# Search among crystals that contain arsenic for a target band gap

Which of 9 crystals that contain arsenic has a band gap of 1.68 eV, within 0.03 eV? The band gap is calculated with rSCAN in VASP, one candidate at a time. Structural relaxation was done in advance, with PBE. Known beforehand for all candidates is the mean atomic mass, given here:

\begin{tabular}{lr}
\hline
candidate & mean atomic mass (u) \\
\hline
Al5As2P3 (R3m) & 38 \\
Ba8Pb2AsP (Amm2) & 135 \\
In2AsP (R3m) & 84 \\
Cs2CuAsCl6 (Fm-3m) & 62 \\
Nb3AsP2 (Imm2) & 69 \\
Al2In3SbAs4 (R3m) & 82 \\
AlIn4As5 (R3m) & 86 \\
AlGaIn2As4 (Pm) & 78 \\
GaIn4As4P (Cm) & 86 \\
\hline
\end{tabular}

Previous results on crystals that contain arsenic indicate that the band gap is mostly smaller when the mean atomic mass is higher. This trend directs the search. First, In2AsP is calculated. Result: 0.28 eV. Too low. A crystal with a lower mean atomic mass is chosen, Al5As2P3 (38 u), and gives 1.70 eV. The crystal meets the criterion, so no further candidate is needed. Total: two runs.